The question is at which pressure the mean nearest-neighbour distance of Cu5Br4F (I4/mmm) reaches 2.40 Å, within 0.01 Å. We answer it with GFN1-xTB calculations in tblite 0.8.0. Each run must use one of the settings 0, 3, 6 and 9 GPa. Other settings are not available.

We begin with 0 GPa, which yields 2.45 Å.

Known from physics: pressure usually brings the atoms closer together. With the current value too high, the search moves to 3 GPa and obtains 2.40 Å. Since this value is within the tolerance, we stop here, after two runs.